Calculations with PBEsol in VASP 6.6.1 are used to find the strain along [100] under uniaxial stress at which the uniaxial stress of Sn2Pb3S5 (C2/m) comes to 0.62 GPa, within 0.09 GPa. For this question, results can be obtained at -1.6, -0.8, +0.8 and +1.6 % only.

A first run was made at +1.6 %, giving 0.90 GPa. The value obtained so far is too high. Since more stretching needs more tensile stress, the next run is made with -0.8 %, which gives -0.43 GPa. A straight line through the last two runs reaches the target at about +1.09 %. The nearest available setting, +0.8 %, was run next and gave 0.45 GPa. Between the neighbouring settings +0.8 % and +1.6 %, the results pass the target of 0.62 GPa, yet neither is within the tolerance. It is estimated by linear interpolation that the target is reached at about +1.10 %. The closest value obtained is 0.45 GPa, with +0.8 %.